For GeO2 (rutile), the maximum zone-centre phonon frequency without LO shift is to be brought to 968.42 cm⁻¹, within 1.00 cm⁻¹, by choice of strain along [110] under uniaxial stress. Each run is a calculation with rigid-ion Morse in LAMMPS 22 Jul 2025. The set of settings for which results can be obtained is limited to -0.75, 0, +0.75 and +1.5 %.

The search begins at +1.5 %, where the value is 962.61 cm⁻¹. The first run, made at the end of the available range, gave too low a value. This leaves the settings on one side only. Of these, +0.75 % is next, and it yields 968.11 cm⁻¹. The result lies within the tolerance, and the search stops here, after two runs.